Here the task is to find the thickness of a film with (0001) faces that brings the band gap of Li3Bi (P6_3/mmc) to 0.58 eV, with a tolerance of 0.02 eV. The runs are done with PBEsol in FLEUR. The runs I have available cover 4.2, 8.5, 12.7 and 16.9 Å and nothing in between.

At 12.7 Å I obtain 0.69 eV. The value is too high. With only one run I cannot yet tell in which direction to move, so I make a second run at 8.5 Å, which gives 0.92 eV. Wrong direction, then. At 16.9 Å, on the other side, the result is 0.59 eV. At 16.9 Å, with 0.59 eV, the target of 0.58 eV is met after three runs.